This search asks which of 15 crystals of 5 elements has an elastic constant C44 of 24.12 GPa, within 1.00 GPa. We calculate the elastic constant C44 with PET-MAD-S 1.6 in UPET, one candidate at a time. The table below shows the mean nearest-neighbour distance of each candidate, as found in earlier calculations.

```json
[
  {"candidate": "AlGaIn2Sn8P4 (P-6m2)", "mean nearest-neighbour distance (Å)": 2.8255},
  {"candidate": "Cd6Hg2Te6SeS (R3m)", "mean nearest-neighbour distance (Å)": 2.7166},
  {"candidate": "AlGa3In4Sb4As4 (R3m)", "mean nearest-neighbour distance (Å)": 2.5517},
  {"candidate": "Al2GaInBP5 (R3m)", "mean nearest-neighbour distance (Å)": 2.2730},
  {"candidate": "AlGa2In3As3N3 (P3m1)", "mean nearest-neighbour distance (Å)": 2.1591},
  {"candidate": "NaSc2AgTe3Se (P4/mmm)", "mean nearest-neighbour distance (Å)": 2.9194},
  {"candidate": "CsRbInAuCl6 (F-43m)", "mean nearest-neighbour distance (Å)": 2.7895},
  {"candidate": "CsRbLiInCl6 (F-43m)", "mean nearest-neighbour distance (Å)": 2.7544},
  {"candidate": "Al2Ga4In6As9N3 (P3m1)", "mean nearest-neighbour distance (Å)": 2.3575},
  {"candidate": "Ge8Sn4Te8Se3S (P3m1)", "mean nearest-neighbour distance (Å)": 2.8020},
  {"candidate": "ZnCdHg4Te4S2 (P3m1)", "mean nearest-neighbour distance (Å)": 2.6754},
  {"candidate": "GaInB2Sb2P2 (P3m1)", "mean nearest-neighbour distance (Å)": 2.1712},
  {"candidate": "CuAg3Ge4P4S4 (R3m)", "mean nearest-neighbour distance (Å)": 2.2627},
  {"candidate": "Cd2Hg6Te6SeS (R3m)", "mean nearest-neighbour distance (Å)": 2.7208},
  {"candidate": "ScAlIn4As2N4 (P3m1)", "mean nearest-neighbour distance (Å)": 2.2183}
]
```

Earlier results for crystals of 5 elements show that those with a larger mean nearest-neighbour distance mostly have a lower elastic constant C44. This guides the choice among the candidates. First, we calculate ScAlIn4As2N4 and obtain 28.41 GPa. Since the value is too high, we move to a larger mean nearest-neighbour distance and calculate Al2Ga4In6As9N3 (2.3575 Å), which yields 23.88 GPa. With this result inside the tolerance, the search is complete.